## Targeting a prescribed Drude plasma energy of ZrH2 (I4/mmm) via the strain along [001] under uniaxial stress

We determine the strain along [001] under uniaxial stress at which the Drude plasma energy of ZrH2 (I4/mmm) reaches 3.76 eV within 0.01 eV, using PBE calculations in VASP 6.6.1. Calculations are available only at the following settings: -3.6, -2.4, -1.2 and 0 %.

Starting at 0 %, the calculation returns 3.60 eV. With the first result, obtained at the end of the range, lying below the target, the remaining candidates all lie on one side. −1.2 % follows and yields 3.65 eV.

A linear fit to the two most recent results places the target near −3.8 %. At −3.6 %, the nearest setting available, the result is 3.75 eV. This lies within the tolerance, and the search ends.